The lattice parameter b of TiSe3 (P2_1/m) should come to 3.63 Å, within 0.01 Å. The share of Se replaced by Te that achieves this is sought with r2SCAN+D3(BJ) in VASP. The available settings are 0, 33.3, 50, 83.3 and 100 %, and nothing in between can be run.

The first run, at 100 %, gives 3.74 Å.

Already at an end of the range, the first run gave a value that is too high. That leaves settings on one side only. Next is 83.3 %, which gives 3.71 Å.

Drawing a straight line through the last two results puts the target at about 39 %. The run at 33.3 %, the nearest setting, gives 3.58 Å.

By a linear estimate, the target lies near 53 %. The next run uses the nearest setting, 50 %, and returns 3.63 Å.

With 3.63 Å, the run at 50 % meets the target. This took four runs in all.